**Which of the crystals of space group Imm2 that contain oxygen has the desired density?**

Out of 14 crystals of space group Imm2 that contain oxygen, we look for a crystal whose density comes to 6.003 g/cm³, allowing 0.100 g/cm³. Its density is computed candidate by candidate with PBE in VASP.

The following table gives the known mean atomic mass of each candidate.

```
candidate,mean atomic mass (u)
LaLuAl2O6,46.38
ZnCdCuO3,48.22
MgHfAl2O6,35.28
W2SiGeO8,49.70
TiTa2NbO8,52.56
Li4NbBi2SbO12,42.62
Mg2ZnHgO4,47.32
Zn2CdO3,48.53
NaLaZr2O6,44.03
BaAl2SnO6,40.60
TiTa2VO8,49.06
SrCaRu2O6,42.58
ScTa2AlO8,46.82
LuScTa2O8,59.15
```

Earlier results for crystals of space group Imm2 that contain oxygen show that those with a higher mean atomic mass mostly have a higher density as well. This trend guides the choice of which candidate to try next.

For the first candidate, SrCaRu2O6, the density is found to be 5.840 g/cm³.

Being below the target, the result points toward a higher mean atomic mass, so we calculate NaLaZr2O6 (44.03 u) and find 5.312 g/cm³.

With NaLaZr2O6, the value moved away from the target rather than toward it. This shows that the mean atomic mass is not the only factor, and the search goes on. Since the value lies below the target, we turn to a crystal with a higher mean atomic mass, namely ZnCdCuO3 with 48.22 u, and obtain 6.062 g/cm³.

Because this result meets the target of 6.003 g/cm³ within the tolerance, this crystal is the one the search was after.